**Search among sheets that contain bismuth for a target band gap**

The question was which of 8 sheets that contain bismuth had a band gap of 0.96 eV, within 0.04 eV. It was answered by LDA calculations in Quantum ESPRESSO, one candidate after another. Earlier calculations had already given the mean nearest-neighbour distance for every candidate, as shown in the following table.

```
candidate   mean nearest-neighbour distance (Å)
Bi2S3                                     2.748
BiSbSe3                                   2.825
Bi2Se3                                    2.865
TaBiSe4                                   2.602
Bi2Te3                                    3.058
TaNbBi2Se8                                2.603
NbBiSe4                                   2.611
GeBiSbS4                                  2.639
```

Among sheets that contain bismuth, a larger mean nearest-neighbour distance mostly went with a larger band gap in earlier results, and the search made use of this.

The first candidate was NbBiSe4, with a band gap of 0.00 eV. This was too low, so a crystal with a larger mean nearest-neighbour distance came next: Bi2Se3, with a mean nearest-neighbour distance of 2.865 Å. It gave 0.81 eV. Being too low, this pointed to a crystal with a larger mean nearest-neighbour distance. The choice was Bi2Te3, with 3.058 Å, and it gave 0.94 eV. This crystal met the target of 0.96 eV and was therefore the one sought.